## How to find the biaxial strain in the (11-20) plane that gives Zn2CdHgSe4 (P3m1) a wanted volume per atom

Using RPBE in SIESTA, we calculate the volume per atom of Zn2CdHgSe4 (P3m1) at several settings of the biaxial strain in the (11-20) plane, looking for the one that gives 28.8 Å³ within 0.1 Å³. Runs are available at -1, 0, +1 and +2 % and at no other settings.

A first calculation at 0 % yields 28.5 Å³. It helps to recall that stretching a crystal usually gives it more volume. With the value too low, this points us toward +2 %, which gives 29.1 Å³. A linear estimate from the last two runs points to about +1.0 %. The nearest setting available is +1 %, and there the result is 28.8 Å³. We are now close enough to the target of 28.8 Å³, and the search is complete after three runs.